## Finding the biaxial strain in the (0001) plane that gives Si12GeSn (R3m) a chosen density

The task is to find the biaxial strain in the (0001) plane at which the density of Si12GeSn (R3m) reaches 2.92 g/cm³, within 0.01 g/cm³. We answer this with PET-MAD-S 1.6 calculations in UPET. The workflow can run calculations only at -1.5, -0.75, 0, +0.75 and +1.5 %.

The search begins with a run at 0 %, which gives 2.95 g/cm³.

The current value is too high. Since stretching a crystal usually lowers its density, the next setting has to lie on the side that corrects this, which is +0.75 %. It gives 2.91 g/cm³.

With that, the target is reached within the tolerance and the workflow stops.

An interpolation between the runs puts the exact value of 2.92 g/cm³ at about +0.563 %.